Search among crystals that contain fluorine for a wanted minimum direct gap

Among 10 crystals that contain fluorine, we looked for a crystal with a minimum direct gap of 3.34 eV, within 0.20 eV. Each candidate was calculated separately with PW91 in GPAW. Before these calculations, the structures were relaxed with PBE.

For all candidates, the mean atomic mass was available in advance, as listed in the following table.

```json
[
  {"candidate": "TlAsF6", "structure": "R-3", "mean atomic mass (u)": 49},
  {"candidate": "CsSnF3", "structure": "cubic perovskite", "mean atomic mass (u)": 62},
  {"candidate": "NaAuF4", "structure": "I4/mcm", "mean atomic mass (u)": 49},
  {"candidate": "SrF2", "structure": "fluorite", "mean atomic mass (u)": 42},
  {"candidate": "RbAsF6", "structure": "R-3", "mean atomic mass (u)": 34},
  {"candidate": "InF3", "structure": "ReO3 type", "mean atomic mass (u)": 43},
  {"candidate": "CaLiAlF6", "structure": "P-31c", "mean atomic mass (u)": 21},
  {"candidate": "Sr3CdF8", "structure": "Pm-3m", "mean atomic mass (u)": 44},
  {"candidate": "PBrF4", "structure": "P4/nmm", "mean atomic mass (u)": 31},
  {"candidate": "CdF2", "structure": "fluorite", "mean atomic mass (u)": 50}
]
```

Among crystals that contain fluorine, earlier results indicated that the minimum direct gap was mostly smaller where the mean atomic mass was higher. The search was guided by this. The search began with InF3. Its minimum direct gap was calculated as 4.08 eV. Because the last result was too high, TlAsF6, with a higher mean atomic mass of 49 u, was calculated next and gave 4.45 eV. Against expectation from the rule of thumb, the value for TlAsF6 moved away from the target, so other factors besides mean atomic mass played a part. The search was continued. Since the value was too high, the next candidate had a higher mean atomic mass. This was CdF2, with a mean atomic mass of 50 u, and it gave 3.42 eV. That result matched 3.34 eV within the tolerance, so the search stopped after three runs.